Which of these 12 point defects in crystals that contain tungsten has a change in volume per atom of 2.34 %, give or take 0.10 %? One candidate at a time, PBE+D3(BJ) calculations in VASP answer that.

Earlier calculations give the distance to the site's neighbours of every candidate, listed below.

```
candidate,crystal structure,defect,mean distance to neighbours (Å)
TaWSeS3,P3m1,"V-doped, cell of 24 atoms",2.3897
NbWMo2S8,Pmm2,"P-doped, cell of 24 atoms",2.4326
ZrPdWS6,Cm,"Cl-doped, cell of 27 atoms",2.5598
Nb2W2Te3Se5,P3m1,"Sb-doped, cell of 36 atoms",2.7739
W3Se2S4,P3m1,"Br-doped, cell of 36 atoms",2.6423
VWSe2S2,P-6m2,"Bi-doped, cell of 24 atoms",2.8885
WSe2,P6_3/mmc,"Ga-doped, −4.5% biaxial strain in the (0001) plane, cell of 24 atoms",2.6263
NbWS4,P-6m2,2.78% P,2.4291
W2Mo2Se3S5,P3m1,"As-doped, cell of 36 atoms",2.5370
WMoSe2S2,P-3m1,"Nb-doped, cell of 36 atoms",2.5027
W3MoS8,P-6m2,16.7% Ta,2.4381
TaW2MoSe8,P3m1,12.5% Bi,2.7639
```

For point defects in crystals that contain tungsten, earlier results suggest that a larger distance to the site's neighbours usually comes with a larger change in volume per atom, so the choice follows that trend.

1. Starting with Cl-doped ZrPdWS6, the result is 1.10 %.
2. That is too low, so a crystal with a larger distance to the site's neighbours comes next: TaW2MoSe8 with 12.5% Bi, whose distance to the site's neighbours is 2.7639 Å. It gives 2.34 %.

Close enough: this is the crystal that was wanted.